Which of 12 crystals that contain nitrogen has a minimum direct gap of 2.468 eV, within 0.100 eV? We calculate the minimum direct gap for one candidate at a time, using PBE0@PBE in GPAW. The relaxation of the structures was done beforehand, with LDA. Below is the known mean atomic mass for each candidate.

| candidate | structure | mean atomic mass (u) |
|---|---|---|
| Ge3N4 | P31c | 39.13 |
| Si3N4 | P31c | 20.04 |
| AlIn5N6 | P31m | 57.09 |
| GaIn2N3 | P-3m1 | 56.90 |
| Sn3N4 | P6_3/m | 58.88 |
| InAlN2 | P3m1 | 42.45 |
| Ga7InN8 | P3m1 | 44.68 |
| InAlN2 | R3m | 42.45 |
| AlGa2N3 | P3m1 | 34.74 |
| GaAlN2 | P3m1 | 31.18 |
| Ge3N4 | I-43d | 39.13 |
| YAlN2 | P-6m2 | 35.98 |

For crystals that contain nitrogen, earlier results show that the mean atomic mass and the minimum direct gap mostly move in opposite ways. So a higher mean atomic mass points to a smaller minimum direct gap. I chose candidates with this in mind.

We start with Ge3N4 (P31c). The result is 4.723 eV. That value is too high. We move to a higher mean atomic mass and take GaIn2N3, whose mean atomic mass is 56.90 u. The result is 2.468 eV. This is within the tolerance of the target. So this is the crystal we were looking for.